Calculations with r2SCAN+D3(BJ) in the unnamed code were used to find at which share of Hg replaced by Bi the lattice parameter a of HgO (Pnma) came to 7.116 Å, within 0.020 Å. The settings open to the runs were limited to 0, 6.25, 12.5 and 25 %.

The starting point was 6.25 %, where the value came out as 6.777 Å.

The value was below the target. With only one run the direction was unknown, so a second run followed at 25 %, giving 7.127 Å.

This met the target within the tolerance. In all, two runs were made.